Here 10 crystals that contain magnesium are screened for a band gap of 2.3 eV, within 0.1 eV. The band gap of each candidate is computed separately with PBEsol+DMFT in w2dynamics. The geometries used here come from an earlier relaxation with PBEsol. The DMFT results are for the paramagnetic state at 600 K.

The table below gives the known mean atomic mass for every candidate.

| candidate | structure | mean atomic mass (u) |
|---|---|---|
| Mg2VO3 | C2/m | 24.6 |
| MgVSe2 | C2/m | 58.3 |
| MgMn2Co | F-43m | 48.3 |
| MgMoF6 | R-3 | 29.3 |
| MgTiGaIr | F-43m | 83.5 |
| Mg2NbO3 | P-3m1 | 31.6 |
| MgNi2Te3 | P6_322 | 87.4 |
| MgVO2 | C2/m | 26.8 |
| MgCo2Si | Heusler | 42.6 |
| MgVS2 | C2/m | 34.8 |

For crystals that contain magnesium, earlier results link mean atomic mass and band gap. Those with a higher mean atomic mass mostly have a smaller band gap. This relation guides the choice.

The first candidate is Mg2VO3. Its band gap comes out as 2.9 eV. Since the result is too high, MgVS2 is chosen next for its higher mean atomic mass of 34.8 u. It yields 1.9 eV. Line through the last two results: mean atomic mass ≈ 30.7 u. Nearest candidate left is Mg2NbO3 at 31.6 u. It gives 0.0 eV. The result for Mg2NbO3 runs against the expected trend. Thus the mean atomic mass is not the only factor. Since the result is too low, MgVO2 is chosen next for its lower mean atomic mass of 26.8 u. It yields 2.3 eV. MgVO2 gives 2.3 eV, which meets the target. In total, four runs were needed.